Calculations with PET-OMat-S in UPET 0.3.1 are used to find the biaxial strain in the (001) plane for which TaNb3VN5 (Cm) attains a mean nearest-neighbour distance of 2.1506 Å, to within 0.0020 Å. The settings considered here are restricted to -3.6, -2.4, -1.2 and 0 %.

At -3.6 %, a value of 2.1287 Å is obtained.

It is known that stretching a crystal usually moves its atoms apart. With the current value too low, the calculation was therefore repeated at -1.2 %, which yielded 2.1654 Å.

From a straight line through the two most recent results, the target is expected at about -2.2 %. The run is made at -2.4 %, the nearest available setting, and gives 2.1512 Å.

The target is thus reached within the tolerance, and the search was completed after three runs.